Problem: find a crystal among 10 crystals of three elements with an electronic permittivity of 6.42, within 0.10. Method: calculate the electronic permittivity with LDA in VASP 6.6.1, candidate by candidate. The minimum direct gap of the candidates, from earlier calculations, is as follows.

| candidate | structure | minimum direct gap (eV) |
|---|---|---|
| Mg3ZnS4 | P3m1 | 2.65 |
| PbClF | half-Heusler | 3.98 |
| BaHI | P4/nmm | 2.21 |
| Si7GeC8 | P3m1 | 2.84 |
| LuGaO3 | R3c | 3.86 |
| MgSnO3 | R-3 | 3.10 |
| Mg3ZnO4 | P4/mmm | 3.84 |
| VGaO4 | Cmcm | 3.20 |
| YTaO4 | I-4m2 | 2.99 |
| SrTiO3 | P4mm | 2.15 |

Among crystals of three elements, a larger minimum direct gap mostly goes with a lower electronic permittivity, according to earlier results. We use this to choose the next candidate.

We begin with PbClF. Its electronic permittivity comes out as 4.22.

To bring the value up, we pick a crystal whose minimum direct gap is smaller: Mg3ZnS4, at 2.65 eV. The result is 4.61.

This is too low, so the next candidate should have a smaller minimum direct gap: SrTiO3, with 2.15 eV. It gives 6.39.

The search is therefore complete after three runs, and this crystal is the answer.